At what biaxial strain in the (010) plane does the volume per atom of Si3Ge4Sn (Amm2) come to 21.916 Å³, within 0.040 Å³? This is answered by calculations with LDA, carried out in VASP 6.6.1. Within this data set, results can only be looked up at -3, -2, -1 and 0 %.

Starting at 0 %, the calculation gives 22.717 Å³.
At this point the value is too high. The search continues on the side given by the fact that stretching a crystal usually gives it more volume, which leads to -2 % and a result of 22.087 Å³.
From a straight line through the last two points, the target lies at about -2.5 %. The run at -3 %, which is closest to that, gives 21.898 Å³.
This meets the target of 21.916 Å³ within the tolerance. The search took three runs in total.